The workflow calculates the band gap of 11 crystals that contain boron, one at a time. It stops when a result lies within 0.100 eV of 1.159 eV. The calculations use AM05 in VASP.

The table below gives the known mean nearest-neighbour distance of each candidate. The values are taken from earlier calculations.

| candidate | mean nearest-neighbour distance (Å) |
|---|---|
| AlB2PN2 (I-4m2) | 1.7643 |
| YNi2B2C (I4/mmm) | 1.8459 |
| B4Sb3As (P-43m) | 2.1694 |
| GaB2PN2 (I-4m2) | 1.7710 |
| B4SbAs3 (P-43m) | 2.1063 |
| Li2YB2C (I4/mmm) | 1.9314 |
| BAs (zinc blende) | 2.0678 |
| BAsO4 (I-4) | 1.5128 |
| InBSb2 (R3m) | 2.4277 |
| YAlBN3 (P3m1) | 1.7878 |
| B6P (R-3m) | 1.7627 |

Earlier results cover crystals that contain boron. They show that a larger mean nearest-neighbour distance mostly comes with a smaller band gap. The workflow uses this to pick candidates.

The search starts with BAsO4. The result is 4.496 eV. The result lies above the target. The search moves to a larger mean nearest-neighbour distance. The next candidate is B4Sb3As, with 2.1694 Å. It yields 0.761 eV. The linear estimate through the last two points is a mean nearest-neighbour distance of about 2.0994 Å. No remaining candidate matches it exactly. B4SbAs3 is nearest, at 2.1063 Å, and gives 0.939 eV. A straight line through the last two results puts the target at a mean nearest-neighbour distance of about 2.0283 Å. Among the remaining candidates, BAs comes nearest, at 2.0678 Å. It gives 1.113 eV. The target of 1.159 eV is met by this crystal. The search stops after four runs.